The task is to find, among 12 crystals that contain indium, a crystal whose mean nearest-neighbour distance is 2.6997 Å, allowing a deviation of 0.0200 Å. We calculate the candidates one after another with r2SCAN in VASP.

The following table lists the known mean atomic mass of each crystal.

```
candidate    structure  mean atomic mass (u)
In4Sb3P           Pmm2                106.94
InAgAu2           Amm2                154.16
AlInSe2           Pmmm                 74.94
GaInCdSiAs4        I-4                 78.09
Al2Ga3InP6          Cm                 46.98
Y2AlInN4          P2/m                 46.96
Sc5InN6           C2/m                 35.30
AlGaInSb3           Cc                 96.13
In2CdTe4           I-4                121.78
ScIn3O6             R3                 48.54
GaInSe3         I4/mcm                 84.29
In2Cu3Bi          Amm2                104.88
```

Within crystals that contain indium, earlier results show that the mean nearest-neighbour distance is mostly larger when the mean atomic mass is higher. This observation guides the choice that follows.

A first calculation is made for In2Cu3Bi. The result is 2.6430 Å. This is too low, so we next choose a crystal with a higher mean atomic mass: In2CdTe4, whose mean atomic mass is 121.78 u. It gives 2.8221 Å. A linear estimate from the last two results suggests a mean atomic mass of roughly 110.23 u. Among those left, In4Sb3P is the nearest, at 106.94 u. Its result is 2.7048 Å. Since the value lies within the tolerance, this is the crystal we set out to find. In total the search required three runs.